To find a band gap of 4.341 eV within 0.100 eV among 9 crystals that contain gallium, candidates are calculated one at a time with HSE06@PBE in GPAW. Prior to these calculations, the structures were relaxed with PBEsol. Known values of mean atomic mass for the candidates are given below.

| candidate | structure | mean atomic mass (u) |
|---|---|---|
| Sr2CaGa3Ge3H3 | R3 | 53.8 |
| YAl2GaN4 | Cm | 33.6 |
| LuAlGa2S6 | R3 | 53.4 |
| YAl2GaO6 | R32 | 30.9 |
| Ga3NO3 | P6_3/m | 38.7 |
| AlGa4BN6 | Cm | 33.4 |
| Al7GaN8 | Pmm2 | 23.2 |
| AlGa3In4P8 | P3m1 | 59.0 |
| Al2GaAs2P | Cm | 50.8 |

Among crystals that contain gallium, a higher mean atomic mass has mostly gone with a smaller band gap in earlier results. The choice is guided by this. First, YAl2GaN4 is calculated, giving 3.370 eV. Too low. The next candidate has a lower mean atomic mass: Al7GaN8, at 23.2 u, gives 4.496 eV. This is too high, so a crystal with a higher mean atomic mass follows: YAl2GaO6 (30.9 u), which gives 4.388 eV. This is the crystal sought, and the search ends.